Using VASP with PBEsol, we search for the biaxial strain in the (110) plane at which the strain normal to the plane of CsBr (CsCl type) equals 0.92 %, allowing 0.20 %. Runs can be performed at -2.4, -1.2, +1.2 and +2.4 %, but not at any intermediate setting.

At +2.4 %, the first result is -1.68 %.

So far the value is too low. We know that a crystal that is stretched in a plane usually gets thinner across it, so the search continues with -1.2 % and obtains 0.83 %. The result falls within the tolerance, and no further runs are needed.